Using Quantum ESPRESSO 7.5 with PBE, we search for the biaxial strain in the (110) plane giving W3MoSi7Ge (I4mm) a density of 8.78 g/cm³, within 0.04 g/cm³. We can run at -3, -1.5, 0, +1.5 and +3 % only.

The first run, at 0 %, gives 9.16 g/cm³. Next comes +3 %, chosen because stretching a crystal usually lowers its density and the value so far is too high. This run gives 8.76 g/cm³. Since this falls within the tolerance, no further run is needed. Exactly 8.78 g/cm³ should lie near +2.85 %, by interpolation between the runs.